Which biaxial strain in the (001) plane brings the transverse speed of sound of B2SbAs (P-4m2) to 4.193 km/s, within 0.005 km/s, was established by successive PBEsol calculations with Quantum ESPRESSO. Only the settings 0, +1.2, +2.4 and +3.6 % can be examined, as the runs are restricted to these values.

The value obtained at 0 %, the starting point, is 4.214 km/s.
With the first run placed at one end of the range of settings and its result too high, the remaining candidates all lay on one side, and the following run, at +2.4 %, gave 4.165 km/s.
The straight line connecting the two latest results crosses the target at about +1.0 %, and the nearest available choice, +1.2 %, gives 4.194 km/s.
That result falls within the tolerance, which brought the search to an end.